Biaxial strain in the (001) plane as a control on the mean nearest-neighbour distance of Rb2LuYMg8Sb8 (C2/m)

The task was to find the biaxial strain in the (001) plane that brought the mean nearest-neighbour distance of Rb2LuYMg8Sb8 (C2/m) to 2.8850 Å, within 0.0020 Å. Calculations were done with PET-OMAD-S in UPET. Runs were possible only at -2, -1, 0, +1 and +2 %.

The search began at 0 %, with a result of 2.9041 Å.
So far the value had been too high. As stretching a crystal usually moves its atoms apart, the search continued at -2 %, where the result was 2.8842 Å.
This was within the tolerance, and the search ended after two runs.